The target was a volume per atom of 18.8 Å³, within 0.3 Å³, and the candidates were 12 crystals that contain sulfur. I calculated them one at a time with PBEsol in the unnamed code.

The mean atomic mass of each candidate was already known and is listed below.

```
candidate            mean atomic mass (u)
Sr6GeSN2 (P4/mmm)                      66
MnS (Cmc2_1)                           43
In3Te2S (I4/mmm)                      105
AlGaCu2S4 (I-4)                        44
InCuTeS (P1)                           85
CaGe3Se2S2 (P4/mmm)                    60
MgCd2S3 (Cmc2_1)                       58
GeSnS2 (P4/mmm)                        64
MgS (rock salt)                        28
ZnCu2GeS4 (I-4)                        49
In2CS (P3m1)                           68
Sc3S2 (R-3m)                           40
```

For crystals that contain sulfur, a higher mean atomic mass had mostly gone with a larger volume per atom in earlier results. I chose candidates with that in mind.

I started with MnS, which gave 19.3 Å³. The result was above the target, so the next candidate needed a lower mean atomic mass. I chose Sc3S2 (40 u), which gave 18.9 Å³. Since that was close enough to 18.8 Å³, this crystal was the one sought.